Among 13 films that contain germanium, we want one whose ionisation energy comes to 6.57 eV, within 0.08 eV. The calculations use PBE in VASP 6.6.1, one candidate at a time.

Before we start, it helps to look at the band gap of each candidate. These values come from earlier calculations:

```
candidate          crystal structure             film  band gap (eV)
ZnGeN2(11-20)                   P3m1            4.8 Å            0.5
Si4Ge2SnC3(11-20)                R3m            3.5 Å            0.6
ZnGeO3(11-20)                    R-3            7.6 Å            1.7
HgGeAsN(11-20)                  P3m1            7.7 Å            0.9
CsGeBr3(11-20)                   R3m           12.0 Å            2.2
SiGe2C3(010)                      Cm            6.4 Å            0.3
Si2GeC(11-20)                    R3m            3.6 Å            0.9
SiGe5(100)                      Imm2  8.1 Å, H-capped            1.0
ZrGeO4(100)                    I-4m2            7.7 Å            2.7
BeGeAs2(11-20)                   R3m            9.7 Å            0.2
SiGe(11-20)                    P-3m1  4.0 Å, H-capped            2.6
GeTe(11-20)                      R3m           10.6 Å            0.6
Mg2GeSe3(11-20)                P-3m1            3.9 Å            2.1
```

Earlier results tell us something useful about films that contain germanium: when the band gap is larger, the ionisation energy is mostly higher as well. This guides which candidate we pick. For Mg2GeSe3(11-20), the first one we try, the ionisation energy is 5.65 eV. Too low. So we look for a larger band gap and choose ZrGeO4(100), at 2.7 eV. Its result is 6.59 eV. This crystal matches the target of 6.57 eV, so we are done after two runs.